Target volume per atom of Ti8C5 (R-3m): determination of the biaxial strain in the (0001) plane

At which biaxial strain in the (0001) plane does the volume per atom of Ti8C5 (R-3m) reach 12.04 Å³, within 0.01 Å³? Calculations with GFN1-xTB in tblite answer this. The accessible settings are limited to 0, +0.5, +1 and +1.5 %.

A first run at 0 % yields 11.84 Å³. The value so far is too low. Since stretching a crystal usually gives it more volume, the next setting is +1 %, which gives 11.97 Å³. A straight line through the last two runs reaches the target at about +1.54 %. The nearest available setting, +1.5 %, gives 12.04 Å³. The result is within the tolerance, so the search stops here, after three runs.